For 11 crystals that contain silicon, the formation energy is computed one by one with PBE using the unnamed code, until a value of -1.56 eV/atom within 0.09 eV/atom is found. For each candidate, the volume per atom from earlier calculations is given in the table below.

```json
[
  {"candidate": "MnSi2", "structure": "I4/mcm", "volume per atom (Å³)": 12.5},
  {"candidate": "Si2Sn3C3", "structure": "P3m1", "volume per atom (Å³)": 17.5},
  {"candidate": "CoNiPt2Si4", "structure": "Pm", "volume per atom (Å³)": 13.7},
  {"candidate": "SiO2", "structure": "fluorite", "volume per atom (Å³)": 8.0},
  {"candidate": "Ni2Ru2Si2GeSn", "structure": "Pm", "volume per atom (Å³)": 14.7},
  {"candidate": "Pt4Si3Ge", "structure": "Pm", "volume per atom (Å³)": 15.8},
  {"candidate": "Y2Si2O7", "structure": "P2_1/c", "volume per atom (Å³)": 13.2},
  {"candidate": "Si4GeSn3", "structure": "P-43m", "volume per atom (Å³)": 26.4},
  {"candidate": "CoMoSi4", "structure": "P4/mmm", "volume per atom (Å³)": 14.2},
  {"candidate": "Si4Ge5Pb", "structure": "I-4m2", "volume per atom (Å³)": 23.9},
  {"candidate": "SiGeO4", "structure": "P6_3", "volume per atom (Å³)": 17.0}
]
```

In earlier results for crystals that contain silicon, the volume per atom and the formation energy mostly rise together: a larger volume per atom is accompanied by a higher formation energy. The choice of candidates follows this trend. Starting with CoNiPt2Si4, the result is -0.62 eV/atom. The value exceeds the target. Next, SiO2 is chosen for its smaller volume per atom (8.0 Å³), and -1.51 eV/atom is obtained. The crystal looked for is thus identified, its result matching the target of -1.56 eV/atom.